For RbAlO2 (Fd-3m), the task is to locate the share of Al replaced by Ga that gives a density of 4.07 g/cm³, with a tolerance of 0.03 g/cm³. The runs are done with SevenNet-0+D3(BJ) in SevenNet. We cannot choose the setting freely, because runs are possible only at 0, 25, 50, 75 and 100 %.

The first run, at 0 %, gives 3.66 g/cm³.

Since the first run, made at the end of the range, gave a value that was too low, every setting that could raise it lies on the same side. We take 50 % next and find 3.96 g/cm³.

The linear estimate from the last two runs is about 68 %. The nearest available setting is 75 %, and there the value is 4.09 g/cm³.

This result is close enough to the target of 4.07 g/cm³, and the search stops after three runs.